Runs with PBEsol in VASP are used to find the pressure at which the Debye temperature of FeS2 (Pa-3) equals 814 K within 4 K. Calculations are available only at the following settings: 0, 5, 10, 15 and 20 GPa.

At 0 GPa, the result is 756 K. The opening run took the outermost setting and fell short of the target. This leaves a single direction open. Moving to 5 GPa gives 779 K. The last step did not go far enough. At 10 GPa the result is 798 K. Drawing a straight line through the last two results puts the target near 14.2 GPa. At the nearest setting, 15 GPa, the result is 816 K. Here the result meets the tolerance, and the search ends.